### A search of point defects in crystals that contain aluminium for a prescribed substitution energy

The question considered here is which of 9 point defects in crystals that contain aluminium has a substitution energy of 2.078 eV, within 0.200 eV. The substitution energy is calculated for one candidate at a time with PBEsol in VASP. The table below gives, for each candidate, the distance to the site's neighbours obtained in earlier calculations.

\begin{tabular}{lrrr}
\hline
candidate & crystal structure & defect & mean distance to neighbours (Å) \\
\hline
Ti4Nb3Al9 & P4/mmm & Zr-doped, cell of 32 atoms & 2.881 \\
MgAl2C2 & P-3m1 & Sn-doped, cell of 30 atoms & 2.209 \\
AlIn2Sb3 & P3m1 & Mg-doped, cell of 36 atoms & 2.757 \\
ZnAl & WC type & Sn-doped, cell of 36 atoms & 2.898 \\
Ti2NbAl9 & C2/m & Sn-doped, cell of 36 atoms & 2.874 \\
Al6CoNi & P-6m2 & Fe-doped, cell of 32 atoms & 2.564 \\
AlGaInP3 & P3m1 & Hg-doped, cell of 24 atoms & 2.496 \\
MgAlInO4 & Imma & Zn-doped, cell of 28 atoms & 2.099 \\
Al2CuAg & P4mm & Au-doped, cell of 32 atoms & 2.778 \\
\hline
\end{tabular}

Earlier results for point defects in crystals that contain aluminium show that those with a larger distance to the site's neighbours mostly have a lower substitution energy. This guides the choice of candidates.

1. Zn-doped MgAlInO4 is calculated first and gives 5.643 eV.
2. This is too high, so a crystal with a larger distance to the site's neighbours is taken next: Fe-doped Al6CoNi, whose distance to the site's neighbours is 2.564 Å. It gives -0.639 eV.
3. As the result falls short of the target, the next candidate should have a smaller distance to the site's neighbours. Sn-doped MgAl2C2, with 2.209 Å, gives 3.965 eV.
4. A larger distance to the site's neighbours is called for, as the last value was too high. For Hg-doped AlGaInP3, with a distance to the site's neighbours of 2.496 Å, the calculation gives 2.055 eV.

The calculation for Hg-doped AlGaInP3 gives 2.055 eV, which satisfies the target of 2.078 eV. In all, four runs were made.